This search concerns LiF (rock salt): which share of Li replaced by K brings its shear modulus to 18.2 GPa, within 0.8 GPa? Each run is a calculation with PBEsol in Quantum ESPRESSO. Runs may be made at 0, 25, 50, 75 and 100 %. No other settings are possible.

The search begins at 0 %, with a result of 52.4 GPa. Since the first run was made at an extreme setting and returned a value that was too high, the search can continue in one direction only. The next run used 50 % and gave 23.6 GPa. The last step did not go far enough. Continuing to 100 % gives 18.4 GPa. This is within the tolerance, and the search ends here.